**Solution: choosing among crystals of space group Pmm2 that contain arsenic by minimum direct gap**

Using r2SCAN in the unnamed code, we calculate the minimum direct gap of 12 crystals of space group Pmm2 that contain arsenic one by one until we find a minimum direct gap of 1.586 eV within 0.050 eV. The table below lists the formation energy for each candidate, taken from earlier calculations.

| candidate | formation energy (eV/atom) |
|---|---|
| TaGaCd2As4 | -0.15 |
| GaIn5AsP5 | -0.38 |
| Al2B4AsP5 | -0.30 |
| Al2SbAs | -0.42 |
| AlTlAsP | -0.26 |
| Al3In3Sb5As | -0.27 |
| B2SbAs | 0.17 |
| Ga2In2AsP3 | -0.41 |
| Ga2SbAs | -0.31 |
| GaIn3As4 | -0.39 |
| Al5InAs6 | -0.59 |
| AlInAsP | -0.52 |

Earlier results for crystals of space group Pmm2 that contain arsenic show that those with a higher formation energy mostly have a smaller minimum direct gap. We use this to decide which candidate to try next.

1. For TaGaCd2As4, the first crystal we calculate, the minimum direct gap is 0.457 eV.
2. The result is below target, so Al5InAs6, with a lower formation energy of -0.59 eV/atom, is next. It gives 1.617 eV.

The search ends here, since this is the crystal we wanted.